Strain along [001] under uniaxial stress as a route to a target minimum direct gap in TeSe5 (P1)

Calculations with PBE in Quantum ESPRESSO 7.5 are used to find the strain along [001] under uniaxial stress at which TeSe5 (P1) has a minimum direct gap of 0.464 eV. A deviation of up to 0.008 eV is accepted. The crystal structures were relaxed beforehand with PBEsol. Only -3, -2, -1 and 0 % are possible as settings for the runs.

The first run, at -2 %, gives 0.397 eV. The value lies below the target. Since the direction is not yet known, a second run follows at 0 %. It gives 0.296 eV.

A linear estimate from the last two runs points to about -3.3 %. The closest setting on offer is -3 %. It gives 0.462 eV. That meets the target within the tolerance, so the search finishes with three runs.

The runs above are gathered in one table, in the order of calculation.

```
strain (%)  minimum direct gap (eV)
-2                            0.397
0                             0.296
-3                            0.462
```